Search over the pressure for a desired width of the top valence band of ScAgSe2 (P-3m1)

Which pressure gives ScAgSe2 (P-3m1) a width of the top valence band of 2.05 eV, within 0.02 eV? To find out, we ran r2SCAN calculations in the unnamed plane-wave code at several settings. The calculations are restricted to the following settings: -2, -1, 0, 0.3, 0.7, 5, 7.5 and 10 GPa.

The first run, at 0 GPa, gives 1.78 eV. The value is below the target. Since one run alone does not indicate the direction, we try 0.3 GPa, which gives 1.79 eV. Drawing a straight line through the two most recent points gives roughly 8.10 GPa for the target. The closest setting we can use is 7.5 GPa, and it yields 1.99 eV. A straight line through the last two runs reaches the target at about 9.66 GPa. The nearest available setting is 10 GPa, which gives 2.05 eV. The result is close enough to the target of 2.05 eV, and the search stops after four runs.